Among 10 crystals with the Heusler structure, a crystal is sought whose maximum zone-centre phonon frequency without LO shift equals 232 cm⁻¹, within 6 cm⁻¹. Each candidate is calculated in turn with MACE-MPA-0 in MACE 0.3.16.

For each candidate, the volume per atom is known from earlier calculations and is given here.

| candidate | volume per atom (Å³) |
|---|---|
| TiAl2Ru | 14.739 |
| Mg2MnIn | 19.983 |
| LiGa2Ni | 12.903 |
| AlCo2Ru | 12.513 |
| AgAuHg2 | 20.289 |
| Ni2RuSi | 11.875 |
| TiNi2Ag | 13.746 |
| LiGa2Ir | 13.966 |
| Mg2AuAs | 19.012 |
| AlCu2Ag | 14.123 |

Previous results show a trend within crystals with the Heusler structure: a larger volume per atom mostly goes with a lower maximum zone-centre phonon frequency without LO shift. The search uses this to choose.

For the first candidate, AlCo2Ru, the maximum zone-centre phonon frequency without LO shift comes out as 280 cm⁻¹.

Because the last result is too high, AlCu2Ag is chosen next for its larger volume per atom, 14.123 Å³. It yields 229 cm⁻¹.

The result matches the target of 232 cm⁻¹ within the tolerance, so this is the crystal that was looked for.